The question is which pressure brings the change in volume per atom of La2AlAs3 (P-6m2) to -2.12 %, within 0.10 %. Each run uses PBEsol in VASP 6.6.1. Only the settings 0.5, 1, 1.5 and 2 GPa are available for runs.

The search starts at 0.5 GPa and gets -0.74 %.

The first run used the extreme setting and gave a value that is too high, so only settings on one side remain. The next is 1 GPa, which gives -1.44 %.

The last two runs, joined by a straight line, point to about 1.49 GPa. 1.5 GPa is the closest available and gives -2.13 %.

That meets the target of -2.12 % within tolerance. The search stops here, after three runs.